For 12 crystals that contain silicon, the question is which one has a bulk modulus of 140.5 GPa within 5.0 GPa. Runs use PET-OMAD-S with UPET, one crystal at a time. The following values of volume per atom come from earlier calculations on the candidates.

| candidate | structure | volume per atom (Å³) |
|---|---|---|
| ZrTaMoSi6 | P2 | 14.5 |
| ZrSiO4 | I4_1/amd | 10.9 |
| Ti3Nb3Si4 | Amm2 | 15.2 |
| SrPt2Si | P6_222 | 19.8 |
| ScHfTi2Si4 | Pm | 15.8 |
| Ti3TaSi3Ge | Pm | 14.9 |
| LaSi | Pnma | 24.8 |
| ZrSiN2 | P4/mmm | 11.1 |
| ZrTaSi | Fmmm | 17.1 |
| Si3Ge7 | R3m | 21.8 |
| Zr2SiGe | P2_1/m | 17.8 |
| SrPd2Si2 | I4/mmm | 18.1 |

In earlier results for crystals that contain silicon, those whose volume per atom is larger mostly have a lower bulk modulus. The selection follows this rule, restricted to crystals that contain silicon. First candidate: ZrSiO4, giving 211.8 GPa. Above target, so a larger volume per atom is needed. Zr2SiGe, at 17.8 Å³, gives 130.7 GPa. A linear estimate through the last two points gives a volume per atom of about 17.0 Å³, so ZrTaSi, at 17.1 Å³, is next. It yields 152.8 GPa. Search result: none. The expected volume per atom lies between 17.1 Å³ and 17.8 Å³, according to the search rule and the values computed so far. None of the untried candidates has a volume per atom in this range. The closest value, 130.7 GPa, belongs to Zr2SiGe.